Effect of pressure on the density of states near the Fermi level of BaAl2SnO6 (P4/mmm)

We want the pressure at which BaAl2SnO6 (P4/mmm) has a density of states near the Fermi level of 0.189 states/eV per atom, to within 0.005 states/eV per atom. The runs below use BEEF-vdW in VASP. For this question, the choice is limited to 0, 4, 8 and 12 GPa, since those are the only settings at which runs are possible.

At 8 GPa, the result is 0.219 states/eV per atom. The value is above the target. With only one point we cannot tell the direction, so we try 0 GPa, which gives 0.297 states/eV per atom.

A linear estimate from the last two runs puts the target near 11.1 GPa. We run at 12 GPa, the closest available setting, and get 0.192 states/eV per atom. That result is close enough to the target, and the search ends.